## Which of the crystals of space group C2 has the wanted effective hole mass

So here's the problem: of 9 crystals of space group C2, which one has an effective hole mass of 3.415 mₑ, to within 0.100 mₑ? We'll compute the effective hole mass one candidate at a time, with PBEsol in GPAW. We took the structures as relaxed with PBE and then ran the calculations on them.

From earlier calculations, we already know the band gap of each candidate:

| candidate | band gap (eV) |
|---|---|
| LaB3O6 | 4.8 |
| InB3O6 | 3.2 |
| Bi2AsPO8 | 3.2 |
| SiGe3S8 | 1.5 |
| Si3GeO8 | 4.6 |
| K4Na4SiGe3As8 | 0.6 |
| LuYSi2O7 | 4.6 |
| Al2Ga3In3P8 | 1.3 |
| Ga6AsP5 | 1.3 |

Earlier results for crystals of space group C2 show that those with a larger band gap mostly have a larger effective hole mass. That gives us a way to choose the next candidate.

So we try Bi2AsPO8 first, and the effective hole mass is 1.706 mₑ. Since that's too low, we look for a larger band gap. For LaB3O6 the band gap is 4.8 eV, and the result is 3.468 mₑ. This result falls within the tolerance, which makes this crystal the one being looked for.